Sought here is the share of Si replaced by Sn that gives TiSi3O8 (P3m1) a lattice parameter a of 5.740 Å within 0.040 Å. The values come from PBE+U in SIESTA 5.4.2. At settings other than 0, 33.3, 66.7 and 100 %, no runs can be done.

With 0 % as the starting point, the value is 5.444 Å. A first run at the outermost setting fell short, giving a value that was too low. Settings on the opposite side are all that remain. At 66.7 %, the result is 5.986 Å. By a linear estimate, the target lies at about 36 %. Running at the nearest setting, 33.3 %, yields 5.747 Å. The target of 5.740 Å is met within the tolerance, and the search is complete after three runs.